At which biaxial strain in the (0001) plane does the mean nearest-neighbour distance of TaW2Mo3C6 (P3m1) reach 2.188 Å, within 0.001 Å? Calculations with r2SCAN in VASP answer this. Calculations are available only at -0.75, 0, +0.75 and +1.5 %.

The first run is made at +0.75 %. The result is 2.203 Å.

So far the value was too high. The search moved to -0.75 % because stretching a crystal usually moves its atoms apart. This run gave 2.188 Å.

This is within the tolerance, and the search ended.